For Al2O3 (R-3c), we want the share of Al replaced by Ti that gives a lattice parameter a of 4.995 Å within 0.010 Å. Calculations with MACE-MPA-0 in MACE settle this. We can run the calculations at 0, 25, 50, 75 and 100 %, and at no other settings.

Starting at 0 %, we get 4.804 Å. An extreme setting was used first, and the result was too low. The remaining candidates all lie on one side of it. Next is 50 %, with a result of 5.000 Å. That is close enough to the target of 4.995 Å, and the search stops.